We ask which of 10 crystals that contain rhodium has a density of states near the Fermi level of 0.25 states/eV per atom, within 0.02 states/eV per atom, and calculate the density of states near the Fermi level one candidate at a time with PBE in ABINIT.

The following table collects the mean nearest-neighbour distance of the candidates, taken from earlier calculations.

| candidate | mean nearest-neighbour distance (Å) |
|---|---|
| TaCo2Rh (P4/mmm) | 2.6331 |
| Al3Ni2Rh (P4/mmm) | 2.5278 |
| BaRh2B2 (I4/mmm) | 2.3826 |
| Al2Rh (P4/mmm) | 2.5523 |
| Co2RhW (P4/mmm) | 2.6033 |
| TiRh (P4/mmm) | 2.7041 |
| Al4Pt3Rh (R3) | 2.5775 |
| TaRh2Ir (P4/mmm) | 2.7521 |
| Al3Co2Rh (P4/mmm) | 2.4999 |
| AlRh (CsCl type) | 2.5994 |

Earlier work on crystals that contain rhodium shows the density of states near the Fermi level mostly rising together with the mean nearest-neighbour distance, so candidates with a larger mean nearest-neighbour distance are expected to have a higher density of states near the Fermi level.

The first candidate is TiRh, and its density of states near the Fermi level comes out as 1.26 states/eV per atom. The result exceeds the target. We therefore pick BaRh2B2, whose mean nearest-neighbour distance is smaller at 2.3826 Å, and obtain 0.25 states/eV per atom. It is the crystal the search is after, so no further candidate is checked.